**Finding the biaxial strain in the (001) plane that gives Ag2GePbTe4 (Ama2) a target density**

For Ag2GePbTe4 (Ama2), we search for the biaxial strain in the (001) plane that gives a density of 6.895 g/cm³ within 0.008 g/cm³, using AM05 in SIESTA. The data set contains runs at -2.4, -1.6, -0.8 and 0 % only.

The first run, at 0 %, gives 6.788 g/cm³. The current value is too low, and stretching a crystal usually lowers its density. The search therefore continues with -1.6 %, where it finds 6.899 g/cm³.

The target, 6.895 g/cm³, is reached within the tolerance, and the search stops. Interpolating between runs puts exactly 6.895 g/cm³ at about -1.542 %.